Screening aluminium vacancies in crystals that contain arsenic for a given defect formation energy

The search looks among 10 aluminium vacancies in crystals that contain arsenic for one with a defect formation energy of 3.63 eV, within 0.05 eV. Each candidate is calculated in turn with PBE in GPAW.

The table lists the candidates with their outward shift of the neighbours. The values come from earlier calculations.

| candidate | crystal structure | defect | mean outward shift of neighbours (Å) |
|---|---|---|---|
| Al4BAs5 | R3m | Al vacancy (site 4 of 4), cell of 29 atoms | -0.3 |
| Al8GaInAs10 | Cm | Al vacancy (site 3 of 8), cell of 39 atoms | -0.1 |
| Al3As2P | Cm | Al vacancy (site 4 of 6), cell of 35 atoms | -0.1 |
| GaAlAs2 | Cm | Al vacancy (site 3 of 3), cell of 23 atoms | -0.1 |
| Al3Ga3SbAs5 | P3m1 | Al vacancy (site 2 of 3), cell of 35 atoms | -0.2 |
| Al5As4P | R3m | Al vacancy (site 5 of 5), cell of 29 atoms | -0.1 |
| Al8As5P3 | Cm | Al vacancy (site 5 of 8), cell of 31 atoms | 0.0 |
| Al2AsP | R3m | Al vacancy (next to 1 As and 3 P), cell of 27 atoms | 0.0 |
| Al2BAs3 | P3m1 | Al vacancy (site 2 of 2), cell of 23 atoms | -0.2 |
| AlInAsP | R3m | Al vacancy, cell of 27 atoms | -0.1 |

For aluminium vacancies in crystals that contain arsenic, earlier results link a larger outward shift of the neighbours with a higher defect formation energy in most cases. The choice of the next candidate followed this rule.

The search starts with the Al vacancy in Al5As4P. The result is 4.09 eV. This exceeds the target. The Al vacancy in Al3Ga3SbAs5 is chosen next, since its outward shift of the neighbours of -0.2 Å is smaller. The result is 3.60 eV. This is the crystal that was looked for. No further crystals were checked.